Reaching a target volume per atom in Si4SnC5 (R3m) by adjusting the strain along [1-100] under uniaxial stress

At what strain along [1-100] under uniaxial stress does the volume per atom of Si4SnC5 (R3m) come to 11.28 Å³, within 0.01 Å³? Calculations with PBEsol in VASP 6.6.1 answer this. The available settings are limited to -2.4, -1.6, -0.8 and 0 %.

Our first try is at 0 %, which gives 11.40 Å³. Our current value is too high, and stretching a crystal usually gives it more volume. The search therefore moves to −1.6 %, which gives 11.28 Å³. That is within the tolerance, so the search ends here.